### A crystal with a given band gap among films with (11-20) faces that contain carbon

Among 10 films with (11-20) faces that contain carbon, one with a band gap of 1.4 eV (tolerance 0.1 eV) is sought. Each candidate is calculated in turn with r2SCAN in VASP.

Known mean nearest-neighbour distances of the candidates, from earlier calculations:

\begin{tabular}{lrrr}
\hline
candidate & crystal structure & film & mean nearest-neighbour distance (Å) \\
\hline
CdSiTeC(11-20) & R3m & 7.8 Å & 2.07 \\
Ge5C(11-20) & P3m1 & 7.5 Å & 2.20 \\
WMoC2(11-20) & P-6m2 & 5.8 Å & 2.09 \\
HfNbC2(11-20) & P-6m2 & 6.4 Å & 2.13 \\
Si2Ge2SnC(11-20) & P3m1 & 3.8 Å & 2.11 \\
TiNbC2(11-20) & R-3m & 4.6 Å & 2.15 \\
NaCNO(11-20) & R3m & 5.2 Å & 1.47 \\
HfWC(11-20) & P3m1 & 6.2 Å & 2.10 \\
HfSiC2(11-20) & P3m1 & 6.7 Å & 1.90 \\
Zr2CN(11-20) & R-3m & 9.8 Å & 2.23 \\
\hline
\end{tabular}

Among films with (11-20) faces that contain carbon, a larger mean nearest-neighbour distance has mostly gone with a smaller band gap in earlier results, and the choice follows this.

TiNbC2(11-20) comes first and yields 0.0 eV.

Too low, hence CdSiTeC(11-20), with mean nearest-neighbour distance 2.07 Å, which is smaller. It gives 0.9 eV.

The result is too low. HfSiC2(11-20), with the smaller mean nearest-neighbour distance of 1.90 Å, follows and gives 1.4 eV.

This crystal is therefore the answer, found after three runs.